One at a time, 9 films that contain tellurium are calculated with PBEsol in VASP 6.6.1 until one shows an ionisation energy of 5.07 eV, within 0.06 eV. All structures had first been relaxed with PBE.

Listed below is the band gap of each candidate, taken from earlier calculations.

| candidate | crystal structure | film | band gap (eV) |
|---|---|---|---|
| PtTeSe(11-20) | P3m1 | 3.9 Å | 0.5 |
| ZnTe(11-20) | wurtzite | 8.7 Å | 2.0 |
| ZnBe3TeSe2S(010) | Cm | 3.8 Å | 1.7 |
| Li6TeO6(10-11) | R-3 | 5.0 Å | 2.7 |
| Cs2TeCl6(111) | Fm-3m | 18.7 Å | 2.8 |
| Pb3Te2S(10-10) | P-3m1 | 15.6 Å | 0.5 |
| Ge3TeSeS(010) | Cm | 4.0 Å | 0.9 |
| BaCd2TeC(11-20) | P3m1 | 8.8 Å | 0.7 |
| Rb2TeCl6(111) | Fm-3m | 18.3 Å | 2.7 |

The choice is guided by earlier results for films that contain tellurium: in these, a larger band gap mostly comes with a higher ionisation energy.

The search starts with ZnBe3TeSe2S(010), which gives 5.57 eV. Next, because the value is too high, comes BaCd2TeC(11-20), whose band gap of 0.7 eV is smaller. Its result is 3.91 eV. Next, because the value is too low, comes Ge3TeSeS(010), whose band gap of 0.9 eV is larger. Its result is 5.06 eV. The crystal thus meets the target within the tolerance, and the search ended.